## Finding the pressure that gives Ga7InSe7S (P3m1) a target lattice parameter c

For Ga7InSe7S (P3m1), we seek the pressure at which the lattice parameter c equals 32.25 Å within 0.10 Å, using rev-vdW-DF2 calculations in VASP. For reference, the available settings are 0, 1.5, 3, 4.5 and 6 GPa, and no others.

A first run is made at 4.5 GPa. The result is 30.44 Å. It is known that pressure usually shortens the lattice parameters. With the current value too low, the next setting to try is 3 GPa, which yields 30.82 Å. Since the change was in the right direction but too small, we continue to 1.5 GPa, which yields 31.34 Å. A straight line through the last two runs reaches the target at about -1.1 GPa. The nearest available setting is 0 GPa, which gives 32.21 Å. The value is now close enough to 32.25 Å, and the search ends after four runs.